Identifying a crystal with a given product of resistivity and mean free path among crystals that contain palladium

The target is a product of resistivity and mean free path of 11.8 ×10⁻¹⁶ Ω m² ± 0.1 ×10⁻¹⁶ Ω m². Among 11 crystals that contain palladium, candidates are calculated one by one using r2SCAN (unnamed code).

The volume per atom of the candidates, known from previous calculations, is listed below.

```json
[
  {"candidate": "PdSn2", "structure": "fluorite", "volume per atom (Å³)": 22.68},
  {"candidate": "AuPd", "structure": "P4/mmm", "volume per atom (Å³)": 16.28},
  {"candidate": "Au2Pd", "structure": "I4/mmm", "volume per atom (Å³)": 16.76},
  {"candidate": "TaPd2", "structure": "Immm", "volume per atom (Å³)": 15.55},
  {"candidate": "CuPd", "structure": "R-3m", "volume per atom (Å³)": 13.37},
  {"candidate": "AgPd", "structure": "R-3m", "volume per atom (Å³)": 15.95},
  {"candidate": "InPd5", "structure": "P-62m", "volume per atom (Å³)": 15.62},
  {"candidate": "TaPd", "structure": "P4/nmm", "volume per atom (Å³)": 16.39},
  {"candidate": "Pd2Mo", "structure": "Immm", "volume per atom (Å³)": 14.80},
  {"candidate": "TiPd2Sn", "structure": "Heusler", "volume per atom (Å³)": 16.52},
  {"candidate": "Pd3Pt", "structure": "Cu3Au type", "volume per atom (Å³)": 14.96}
]
```

For crystals that contain palladium, a larger product of resistivity and mean free path is mostly found together with a larger volume per atom, according to earlier results. Candidates are chosen accordingly.

1. For Pd3Pt, the first candidate, the calculated product of resistivity and mean free path is 4.5 ×10⁻¹⁶ Ω m².
2. The last value lies below the target. Moving to a larger volume per atom, Au2Pd (16.76 Å³) is calculated, and 11.6 ×10⁻¹⁶ Ω m² is obtained.
3. The value falls short of the target. PdSn2, whose volume per atom is larger at 22.68 Å³, is calculated next. It gives 11.8 ×10⁻¹⁶ Ω m².

The crystal therefore matches the target of 11.8 ×10⁻¹⁶ Ω m² within tolerance, after three runs.